Choice of pressure for a target density in TaAlGe2O6 (Fm-3m)

The pressure at which the density of TaAlGe2O6 (Fm-3m) equals 6.895 g/cm³, to within 0.010 g/cm³, is found by calculations in Quantum ESPRESSO with PBEsol. Only the following settings are available for calculation: 0, 2.5, 5 and 7.5 GPa.

The search begins at 0 GPa, where the value is 6.654 g/cm³. With the value too low, the next setting is chosen on the side indicated by physics: pressure raises the density. This gives 2.5 GPa, with the result 6.737 g/cm³.

A line through the last two points meets the target at about 7.3 GPa. The run at 7.5 GPa, the nearest setting, yields 6.892 g/cm³. The tolerance is met, so no further run is needed.